### Which of the crystals that contain manganese has the mean nearest-neighbour distance we want?

The task is to find, among 15 crystals that contain manganese, a crystal whose mean nearest-neighbour distance is 2.07 Å within 0.03 Å. I run PBEsol in the unnamed code for one candidate after another. The mean atomic mass is known for all candidates. The table below shows it.

\begin{tabular}{lrr}
\hline
candidate & structure & mean atomic mass (u) \\
\hline
MnGaNi2 & I4/mmm & 60.51 \\
MnCoCS & Pmn2\_1 & 39.49 \\
V3Mn3Si2 & Pm & 46.73 \\
Sr2MnInO5F & Pmmm & 44.40 \\
Nb5MnGe2 & P-4m2 & 83.09 \\
Mn4Fe5Pt & P4/mmm & 69.41 \\
Hf5MnAs4 & C2/m & 124.71 \\
Mn3Co2Ni & P4/mmm & 56.90 \\
BaMnSb2 & I4/mmm & 108.95 \\
Mn3AlIr4 & Im-3m & 120.08 \\
La2MnCoO6 & R-3 & 48.77 \\
Mn2PdIr & C2/m & 102.13 \\
Mn5Fe5Si2B4 & Cm & 40.83 \\
Ca2VMnO6 & P4/mmm & 28.20 \\
YNb3Mn3Ge6 & P6mm & 74.48 \\
\hline
\end{tabular}

I choose the candidates using a trend from earlier results: among crystals that contain manganese, the mean nearest-neighbour distance is mostly larger where the mean atomic mass is higher.

My first calculation is for Mn2PdIr, which gives 2.60 Å. This is too high, so I take a crystal with a lower mean atomic mass next: V3Mn3Si2, whose mean atomic mass is 46.73 u. It gives 2.42 Å. Since the value is too high, I move to MnCoCS, whose mean atomic mass is lower at 39.49 u. The result is 1.98 Å. I draw a straight line through the last two points and read off a mean atomic mass of about 40.97 u. Among those left, Mn5Fe5Si2B4 (40.83 u) is nearest, and I get 2.09 Å. That fits 2.07 Å within the tolerance, and the search ends after four runs.